We seek, among 11 films with (311) faces, a crystal whose surface energy equals 2.70 J/m² to within 0.07 J/m². Each candidate is computed in turn with MEAM in LAMMPS 22 Jul 2025. Previously calculated values of the mean nearest-neighbour distance for all candidates are collected in the table that follows.

\begin{tabular}{lrrr}
\hline
candidate & crystal structure & film & mean nearest-neighbour distance (Å) \\
\hline
Co(311) & fcc & 13.8 Å & 2.4510 \\
Pt(311) & fcc & 5.9 Å & 2.5074 \\
AlNi3(311) & Cu3Au type & 6.4 Å & 2.4595 \\
Ir(311) & fcc & 10.4 Å & 2.7106 \\
Rh(311) & fcc & 4.6 Å & 2.6828 \\
NiCu2(311) & fluorite & 11.4 Å & 2.3593 \\
Fe3Pt(311) & Cu3Au type & 4.4 Å & 2.5179 \\
MnNi3(311) & Cu3Au type & 4.2 Å & 2.4195 \\
Cu3Pt(311) & Cu3Au type & 4.4 Å & 2.4872 \\
V(311) & bcc & 6.8 Å & 2.4143 \\
CoCu2(311) & fluorite & 8.2 Å & 2.4256 \\
\hline
\end{tabular}

For films with (311) faces, earlier results show that a larger mean nearest-neighbour distance mostly goes with a higher surface energy. This trend guides the choice of the next candidate. The calculation for Pt(311) comes first and returns 1.57 J/m². A larger mean nearest-neighbour distance is needed, and Rh(311) (2.6828 Å) is calculated next, returning 2.95 J/m². Next is Fe3Pt(311), whose mean nearest-neighbour distance of 2.5179 Å is smaller. Its result is 2.69 J/m². Since this agrees with the target of 2.70 J/m², the search ends with this crystal.